Adjustment of the density of SrZrPt2Bi2 (R3m) by biaxial strain in the (0001) plane

This entry records the search for the biaxial strain in the (0001) plane at which the density of SrZrPt2Bi2 (R3m) reaches 10.391 g/cm³, within 0.010 g/cm³. Each run is a PET-MAD-S 1.6 calculation performed in UPET 0.3.1. Calculations are available only at the following settings: 0, +0.75, +1.5 and +2.25 %.

The initial setting is +2.25 %, and the corresponding result is 10.259 g/cm³. So far the result is too low. It is known that stretching a crystal usually lowers its density. The search therefore moves to +0.75 %, which yields 10.392 g/cm³.

This lies within the tolerance around the target of 10.391 g/cm³, and the search ends after two runs. By interpolation between the results, the setting for exactly 10.391 g/cm³ is estimated at about +0.761 %.